Finding the biaxial strain in the plane normal to [111] that gives Sn (diamond) the wanted pressure

This search looks for the biaxial strain in the plane normal to [111] that gives Sn (diamond) a pressure of -1.3 GPa, within 0.1 GPa. All runs use PBE in the unnamed code. Runs can only be done at the following settings: -2.5, -2.08, -1.67, -1.25, -0.83, -0.42, +0.42, +0.83, +1.67 and +2.5 %.

At -2.08 %, the first calculation gives 1.2 GPa. We know that stretching a crystal lowers the pressure in it. With the current value too high, that points toward -1.67 %, which comes out at 0.9 GPa.

From a straight line through the last two points, the target should be at roughly +1.34 %. At +1.67 %, the nearest setting, we get -0.8 GPa. A straight line through the last two runs reaches the target at about +2.65 %. The nearest available setting is +2.5 %, which gives -1.2 GPa. That lands within the tolerance, so we are done after four runs.